Finding the biaxial strain in the (001) plane that gives Pd (fcc) a chosen mean nearest-neighbour distance

We want to find the biaxial strain in the (001) plane at which Pd (fcc) has a mean nearest-neighbour distance of 2.768 Å, with a tolerance of 0.001 Å. To do this, we run PET-OMat-S calculations in UPET at several settings. The calculations can only be run at the following settings: 0, +0.75, +1.5 and +2.25 %.

Our first calculation is at +0.75 %. The result is 2.782 Å. The value is above the target. With only one point we cannot yet say in which direction to move, so we try +2.25 % next and get 2.768 Å. That is close enough to the target of 2.768 Å, and no further runs were needed. In total the search took two runs.